This section follows a search among 11 crystals of space group P2_1/m for a band gap of 1.137 eV, within 0.060 eV, in which the candidates are calculated one at a time with HSE06 in VASP 6.6.1. All structures had first been relaxed with PBE+D3(BJ), and the present calculations were carried out on these relaxed structures. The mean atomic mass is already known for every candidate and is listed in the table below.

| candidate | mean atomic mass (u) |
|---|---|
| HfTiN2Cl2 | 54.2 |
| HfSeS | 96.5 |
| W2SeS3 | 90.5 |
| Sn2SeS3 | 68.8 |
| Cu2BiSbTe4 | 121.0 |
| Sb2TeSeS | 96.4 |
| Bi2TeSeS | 131.3 |
| Mo2SeS3 | 61.2 |
| Cu2BiSbS4 | 73.3 |
| Cu2BiSbO4 | 65.2 |
| ZrS3 | 46.9 |

Earlier results for crystals of space group P2_1/m show that those with a higher mean atomic mass mostly have a smaller band gap. This guides the choice among the candidates.

1. The first candidate is Sb2TeSeS, whose band gap comes out as 0.218 eV.
2. The value is below the target, and the next candidate is therefore ZrS3, whose mean atomic mass of 46.9 u is lower. Its result is 1.924 eV.
3. Taking the last two results as lying on a straight line, one expects the target near a mean atomic mass of 69.7 u. We therefore calculate Sn2SeS3, whose mean atomic mass of 68.8 u is the closest left, and obtain 1.526 eV.
4. On a linear estimate from the last two results, the target corresponds to a mean atomic mass of roughly 90.2 u. The closest remaining candidate is W2SeS3, at 90.5 u, which yields 1.362 eV.

With the value of 1.362 eV for W2SeS3 as the nearest result, the search has reached its end. What has been computed so far, read together with the rule that shaped the search, requires a mean atomic mass between 90.5 u and 96.4 u. Among the candidates still untried, none has a mean atomic mass in that range.